Problem: find a crystal among 15 crystals that contain neodymium with a formation energy of −2.28 eV/atom, within 0.10 eV/atom. Method: calculate the formation energy with PBE+U in VASP 6.6.1, candidate by candidate. We already know the mean atomic mass of each candidate. The values are these:

```
candidate             mean atomic mass (u)
NdVPb2O6 (C2/c)                       70.6
Ca3NdMn2O8 (P4mm)                     35.9
Li8Nd5Eu2Ge10 (Cmmm)                  72.3
NdCoO3 (Pnma)                         50.2
NdTbCo2O6 (Pmc2_1)                    51.7
Ba3NdCoO6 (R-3c)                      64.7
Nd3Eu2Ni2 (C2/c)                     122.0
Nd2Eu3Sb3 (P6_3/mcm)                 138.7
NdGd2AlO6 (Cmc2_1)                    58.2
NdGd3Cu2Si6 (P6/mmm)                  76.0
NdGdPb9 (Pmmn)                       196.9
NdEuC5 (C2/c)                         50.9
Ba2NdFe3O7 (Fmmm)                     53.7
NdGdCd2Rh2 (Pnma)                    122.0
LiNdNi6O8 (Pmm2)                      39.5
```

Among crystals that contain neodymium, a higher mean atomic mass mostly goes with a higher formation energy, according to earlier results. We use this to choose the next candidate.

For the first candidate, NdGd3Cu2Si6, the calculation gives −0.71 eV/atom. This is too high, so the next candidate should have a lower mean atomic mass: Ca3NdMn2O8, with 35.9 u. It gives −2.89 eV/atom. From a straight line through the two latest results, we expect the target near a mean atomic mass of 47.1 u. The nearest remaining candidate is NdCoO3, with 50.2 u, which gives −2.58 eV/atom. A straight line through the last two results puts the target at a mean atomic mass of about 64.0 u. Among the remaining candidates, Ba3NdCoO6 comes nearest, with 64.7 u, and gives −2.79 eV/atom. With Ba3NdCoO6, the value moved away from the target instead of towards it. This shows that the mean atomic mass does not settle the matter alone, and the search continues. To bring the value up, we pick a crystal whose mean atomic mass is higher: Li8Nd5Eu2Ge10, at 72.3 u. The result is −0.64 eV/atom. The value exceeds the target, which points to a crystal with a lower mean atomic mass. NdVPb2O6 has 70.6 u, and its calculation gives −2.33 eV/atom. The result for NdVPb2O6, −2.33 eV/atom, lies within the allowed range around −2.28 eV/atom. The search took six runs.